Which of the crystals that contain aluminium has the wanted minimum direct gap?

The task is to find which of 8 crystals that contain aluminium has a minimum direct gap of 1.33 eV, within 0.08 eV. For this, the minimum direct gap of one candidate after another is calculated with PBE, using VASP. Before the search is started, the known values of mean nearest-neighbour distance for the candidates are listed, taken from earlier calculations.

```
candidate	structure	mean nearest-neighbour distance (Å)
Al4In3As3P4	R3m	2.47
AlInCu2O4	C2/m	1.91
LiZnAlF6	P-31c	1.88
LaAl2AsO6	R32	1.99
AlIn3SbP3	Pmm2	2.52
AlGa3As2P2	R3m	2.41
Al4SbAs3	Pmm2	2.51
AlGaBi2O6	R-3	2.04
```

For crystals that contain aluminium, the mean nearest-neighbour distance and the minimum direct gap have mostly moved in opposite directions in earlier results: a larger mean nearest-neighbour distance went with a smaller minimum direct gap. The next candidate is chosen on this basis.

1. The first candidate is Al4SbAs3, for which a minimum direct gap of 0.88 eV is obtained.
2. The value is too low. The next candidate is therefore AlGa3As2P2, whose mean nearest-neighbour distance of 2.41 Å is smaller, and 0.95 eV is found for it.
3. A smaller mean nearest-neighbour distance should bring the value up, so AlGaBi2O6 is chosen, with 2.04 Å. Its result is 2.71 eV.

Here a search is seen to end without a result. The guiding rule and the values obtained so far suggest that the wanted mean nearest-neighbour distance lies between 2.04 Å and 2.41 Å. However, no remaining candidate has a mean nearest-neighbour distance in this window, so no further run is made. The closest value, 0.95 eV, belongs to AlGa3As2P2.